# Finding the biaxial strain in the (001) plane that gives TaWMo2 (P2/m) the wanted volume per atom

Using SevenNet 0.13.0 with SevenNet-l3i5, I searched for the biaxial strain in the (001) plane at which the volume per atom of TaWMo2 (P2/m) comes to 16.59 Å³, within 0.03 Å³. For this check, the available settings are -2, -1, 0, +1 and +2 %, so the answer has to come from one of those.

Starting point +2 %, result 16.73 Å³.
The value so far is too high. Since stretching a crystal usually gives it more volume, the next run goes to 0 %, which gives 16.46 Å³.
The last two runs, joined by a straight line, hit the target at roughly +1.0 %. +1 % is the nearest setting I can use, and it gives 16.59 Å³.
That meets the target of 16.59 Å³ within the tolerance. The search is finished.